Here is the question. At which pressure does the minimum direct gap of Ba2TeO (P3m1) reach 1.162 eV, within 0.020 eV? We answer it with PBE calculations in GPAW 26.7.0. There are runs at 0, 1.5, 3 and 4.5 GPa. Those are the only settings we can use.

The search begins at 0 GPa, which gives 1.347 eV. With the extreme setting yielding an excessive value in the first run, the remaining candidates all lie on a single side. The subsequent calculation at 1.5 GPa returns 1.211 eV. That step went the right way, but not far enough. So we go further, to 4.5 GPa. It gives 0.987 eV. Now the target is caught between 1.5 GPa and 4.5 GPa. We run at 3 GPa. The result is 1.094 eV. So no available setting meets the target of 1.162 eV. The neighbours 1.5 GPa and 3 GPa bracket it. Both results miss the tolerance. The nearer one is 1.5 GPa, giving 1.211 eV. A linear estimate puts the target at about 2.1 GPa.